Searching over the pressure for a wanted density in Nb2C (CdI2 type)

The target for Nb2C (CdI2 type) is a density of 7.85 g/cm³, within 0.02 g/cm³. The setting to find is the pressure, and PBE calculations in VASP 6.6.1 are used for it. Calculations can be done at 0, 3, 6 and 12 GPa and at no other setting.

The search begins at 0 GPa, with a result of 7.74 g/cm³.
We are too low at the moment. Since pressure raises the density, 3 GPa is the sensible next step. It comes out at 7.84 g/cm³.
This meets the target, and we stop.